Which of 11 crystals that contain sodium has a maximum zone-centre phonon frequency without LO shift of 591.05 cm⁻¹, within 20.00 cm⁻¹? We calculate the maximum zone-centre phonon frequency without LO shift one candidate at a time with LDA in GPAW 26.7.0.

Below is the volume per atom of each candidate, as obtained in earlier calculations.

```
candidate         structure  volume per atom (Å³)
NaGaF4                 R-3m                10.586
Na2Zn3Te4             P-43m                28.131
Na2AgI3               P-3m1                29.007
NaLiSe               P4/nmm                18.792
NaAuSe             P6_3/mmc                21.520
NaScS2                 R-3m                18.871
NaCdP                P6_3mc                23.866
NaAlS2             I4_1/amd                17.273
NaTaO3     cubic perovskite                11.947
NaYS2                  R-3m                21.209
Na2O                 rutile                15.620
```

The choice is guided by earlier results for crystals that contain sodium: where the volume per atom is larger, the maximum zone-centre phonon frequency without LO shift is mostly lower.

We begin with NaLiSe, which gives 418.77 cm⁻¹. The result falls short of the target. We move to a smaller volume per atom and take NaTaO3 (11.947 Å³), which yields 598.37 cm⁻¹. The result is close enough to 591.05 cm⁻¹, and this crystal completes the search.